### Target melting point for AlIr (CsCl type): scan of pressure

Sought: the pressure at which AlIr (CsCl type) has a melting point of 2835.8 K, within 20.0 K. Calculations with r2SCAN in VASP 6.6.1. A machine-learned potential gave a first melting point, which was then corrected to r2SCAN. Runs are possible only at 0, 2, 4 and 8 GPa.

At 2 GPa: 2749.5 K. The result is too low, but a single run does not give the direction. At 4 GPa: 2822.4 K. The search is complete after two runs, as this result lies within tolerance.